Target: a mean nearest-neighbour distance of 2.924 Å for YbMg2Sb2 (P-3m1), within 0.003 Å. Variable: biaxial strain in the (0001) plane. Method: PBEsol in VASP. Runs can be made only at -1.5, -0.75, 0, +0.75 and +1.5 %. Settings in between cannot be run.

The search begins at +1.5 %, with a result of 2.938 Å. Because stretching a crystal usually moves its atoms apart and the current value is too high, the next setting to try is 0 %. This yields 2.910 Å. The last two runs define a straight line. It hits the target near +0.75 %. The run at +0.75 %, the nearest setting, gives 2.924 Å. The target was 2.924 Å. This result is within the tolerance, so the search ends.